At which biaxial strain in its plane does the effective hole mass of In2BrCl (single layer) come to 0.69 mₑ, within 0.01 mₑ? We answer this with r2SCAN calculations in VASP 6.6.1. Calculations are available only at 0, +1, +2 and +3 %.

We begin at +1 %, which gives 0.65 mₑ. Since the result falls short of the target and the direction of change is not yet known, a second run follows at 0 %, yielding 0.70 mₑ. This value falls within the tolerance, and no further runs are needed.